The question here is at which biaxial strain in the (001) plane the mean nearest-neighbour distance of W2Mo2Te5Se3 (Pm) reaches 2.638 Å, within 0.001 Å. Calculations with r2SCAN+D3(BJ) in VASP 6.6.1 are used to answer it. Runs are possible at -1.5, -0.75, 0, +0.75 and +1.5 % and at no other setting.

The search begins at 0 %. The result is 2.647 Å. The value so far is too high. Since stretching a crystal usually moves its atoms apart, the next run moves to -0.75 %, which gives 2.643 Å. The straight line through the last two points crosses the target at about -1.69 %. Running at -1.5 %, the closest available setting, gives 2.638 Å. That result is close enough to 2.638 Å, and the search stops.